The question addressed is at which biaxial strain in the (0001) plane the volume per atom of LuYRu6C4 (P6/mmm) reaches 12.58 Å³, within 0.02 Å³. This is answered by r2SCAN calculations in VASP. Only the settings 0, +0.75, +1.5 and +2.25 % are available for the runs.

A first run was made at 0 %, giving 12.45 Å³.

The value obtained so far is too low. Since stretching a crystal usually gives it more volume, the next run is made with +0.75 %, which gives 12.58 Å³. The value is accepted, since it falls within the tolerance of the target. The search ends after two runs.